Which of 10 crystals of two elements has a minimum direct gap of 2.39 eV, within 0.20 eV? To answer this, the minimum direct gap was calculated for one candidate at a time with r2SCAN in the unnamed code.

Earlier calculations provide the volume per atom of each candidate, as given in the table below.

| candidate | structure | volume per atom (Å³) |
|---|---|---|
| SiSe2 | Ibam | 30.6 |
| HfO2 | Pca2_1 | 11.1 |
| ZrO2 | Pca2_1 | 11.4 |
| PbTe | zinc blende | 48.3 |
| ZrS2 | fluorite | 20.4 |
| Mg3Sb2 | P-3m1 | 26.2 |
| SiC | zinc blende | 10.3 |
| PbSe | rock salt | 29.5 |
| SiS2 | Ibam | 26.5 |
| TlI | CsCl type | 38.2 |

The choice of candidates was guided by earlier results for crystals of two elements, in which those with a larger volume per atom mostly show a smaller minimum direct gap.

For PbTe, the first candidate, the result is 1.37 eV. Since the value falls short, a candidate with a smaller volume per atom comes next. That is TlI (38.2 Å³), which gives 2.48 eV. Hence this crystal is the one being looked for, and no further candidates need to be examined.